**Minimum direct gap target across crystals that contain carbon**

This search looks for a crystal among 13 crystals that contain carbon whose minimum direct gap comes to 0.736 eV, to within 0.100 eV. Each is calculated in turn with WC in Elk. Structures were relaxed beforehand with PBEsol.

The table lists the known mean atomic mass of each candidate.

| candidate | structure | mean atomic mass (u) |
|---|---|---|
| CaC2 | I4/mmm | 21 |
| SiC | wurtzite | 20 |
| Sc2CF2 | P-3m1 | 28 |
| MgAl2C2 | P-3m1 | 20 |
| TiSi5C6 | P3m1 | 22 |
| SnC | zinc blende | 65 |
| TiSiC2 | R3m | 25 |
| TiSiC2 | P3m1 | 25 |
| SiSnC2 | P-4m2 | 43 |
| ZrSiC2 | P6_3mc | 36 |
| TiSi2C3 | P3m1 | 23 |
| SnC | P3m1 | 65 |
| SiC | zinc blende | 20 |

Earlier results for crystals that contain carbon show that a higher mean atomic mass mostly comes with a smaller minimum direct gap. This guides the choice of candidate.

1. ZrSiC2 is run first and gives 0.847 eV.
2. Result too high. Next candidate SiSnC2, mean atomic mass 43 u, higher than before. Result 2.019 eV.
3. SiSnC2 goes the wrong way. Mean atomic mass alone does not decide the outcome. Result too high. Next candidate SnC (zinc blende), mean atomic mass 65 u, higher than before. Result 0.747 eV.

Target met. This crystal ends the search after three runs.